Mean nearest-neighbour distance of Si (P6_3/mmc) versus pressure: search for a target value

Target: a mean nearest-neighbour distance of 2.331 Å for Si (P6_3/mmc), within 0.003 Å. The pressure is varied, and each run is calculated with PBEsol in VASP. Results can be obtained for 0, 2, 4 and 8 GPa, but not for intermediate or other settings.

A first run at 0 GPa gives 2.348 Å.

The value so far is too high. Since pressure usually brings the atoms closer together, the next setting is 4 GPa, which gives 2.318 Å.

A straight line through the two latest results meets the target near 2.3 GPa, so 2 GPa is run next. It gives 2.333 Å.

This lies within the tolerance, and the search is complete.